Calculations with PET-MAD-S 1.6 in UPET are used to identify which of 12 crystals that contain copper reaches an elastic constant C12 of 149 GPa, within 4 GPa, by taking the candidates one at a time. From earlier calculations, we know the formation energy of each candidate. The values are collected in the table below.

| candidate | structure | formation energy (eV/atom) |
|---|---|---|
| MgCu5Se3S3 | P3m1 | -0.443 |
| InCuSeS | R3m | -0.555 |
| TiAl2Cu | P4/mmm | -0.364 |
| Li2CuN | P3m1 | -0.249 |
| Cu4PdSn | F-43m | -0.056 |
| Al2CuIr | P4/mmm | -0.639 |
| TiZnCu2Se4 | I-42m | -0.723 |
| BaCu2AsP | I4mm | -0.641 |
| Rb2CuBiF6 | P4/mmm | -2.412 |
| V3ZnCu3Pd | P4mm | -0.043 |
| NbCu2 | P6_422 | 0.229 |
| Cu3AuPd2Sn6 | R3 | -0.177 |

The choice of candidates is guided by what earlier results show for crystals that contain copper, namely that those with a higher formation energy mostly have a higher elastic constant C12.

Taking TiAl2Cu first, we obtain 54 GPa.

Because the last value is too low, the next candidate should have a higher formation energy. NbCu2, at 0.229 eV/atom, is chosen and yields 146 GPa.

This is within the tolerance around the target of 149 GPa, so the crystal sought has been found.